At which pressure does the lattice parameter b of CsO (Immm) reach 6.46 Å, within 0.02 Å? Calculations with PBE in VASP 6.6.1 answer this. The available settings are limited to 0, 1, 2 and 4 GPa.

At 4 GPa, the first result is 6.27 Å. It is known that pressure usually shortens the lattice parameters. The value so far being too low, 2 GPa was chosen next and gave 6.38 Å.

A straight line through the last two runs reaches the target at about 0.5 GPa. The nearest available setting, 1 GPa, gives 6.46 Å. After three runs, the setting 1 GPa gives 6.46 Å, which meets the target of 6.46 Å.